**A target mean nearest-neighbour distance among crystals of the Cu3Au type**

Using VASP with PBEsol, mean nearest-neighbour distance is calculated candidate by candidate to find which of 14 crystals of the Cu3Au type reaches 2.493 Å within 0.040 Å.

Below, the candidates are listed with their known mean atomic mass.

| candidate | mean atomic mass (u) |
|---|---|
| CaTl3 | 163.30 |
| Co3Mo | 68.19 |
| La3Tl | 155.28 |
| RhRu3 | 101.53 |
| Sr3La | 100.44 |
| TaAg3 | 126.14 |
| YAu3 | 169.95 |
| MnCo3 | 57.93 |
| LiFe3 | 43.62 |
| Ti3Ag | 62.87 |
| Al3In | 48.94 |
| BaHg3 | 184.78 |
| GaAu3 | 165.16 |
| GdSn3 | 128.34 |

For crystals of the Cu3Au type, earlier results show that a higher mean atomic mass mostly goes with a larger mean nearest-neighbour distance. This trend guides the choice of the next candidate.

First in line is CaTl3, with a mean nearest-neighbour distance of 3.370 Å. A lower mean atomic mass is needed, and Ti3Ag (62.87 u) is calculated next, returning 2.851 Å. Since the value is too high, LiFe3 is tried next, having a lower mean atomic mass of 43.62 u. It yields 2.466 Å. This crystal is the one sought, and the search ends after three runs.